Calculations with LDA in VASP show at which strain along [001] under uniaxial stress the mean nearest-neighbour distance of SiGeSn2 (Pm) comes to 2.5206 Å, within 0.0007 Å. The available settings are -3, -2, -1 and 0 %. No others can be used.

At -3 %, the first run yields 2.5053 Å. A value that is too low calls for a change of setting. Since stretching a crystal usually moves its atoms apart, the change went toward -1 %. This gave 2.5157 Å.

A straight line through the last two runs reaches the target at about -0.1 %. The nearest available setting is 0 %. It gives 2.5202 Å. This is within the tolerance, and the search ends.